The question addressed was which of 11 crystals of space group Cmmm attains a density of 5.0 g/cm³, within 0.2 g/cm³. The density was calculated successively for single candidates, using PBE with VASP.

The mean atomic mass was available for every candidate in advance and is tabulated below.

```
candidate   mean atomic mass (u)
TiNb2Co9                   63.67
Ti2AlGa                    48.11
ZrTaSi2                    82.09
AlMo                       61.47
AlFe2B2                    32.06
SiTeO4                     36.61
Nb2WO8                     45.24
MnZnCl4                    43.69
CeNi4Pb                    97.02
CoNiCu2                    61.18
Sr3ZrSn2O9                 49.03
```

Among crystals of space group Cmmm, a higher mean atomic mass has mostly been found together with a higher density in earlier results. The choice of the next candidate is guided by this.

1. The first candidate was Sr3ZrSn2O9, for which a density of 5.8 g/cm³ was obtained.
2. Since the last result was too high, a candidate with a lower mean atomic mass was taken. For MnZnCl4 (43.69 u), 3.2 g/cm³ was obtained.
3. A linear estimate from the last two results placed the target at a mean atomic mass of about 47.39 u. The nearest candidate left was Ti2AlGa (48.11 u), which gave 5.0 g/cm³.

The search was concluded with Ti2AlGa, whose value of 5.0 g/cm³ meets the target of 5.0 g/cm³. Altogether, three runs were needed.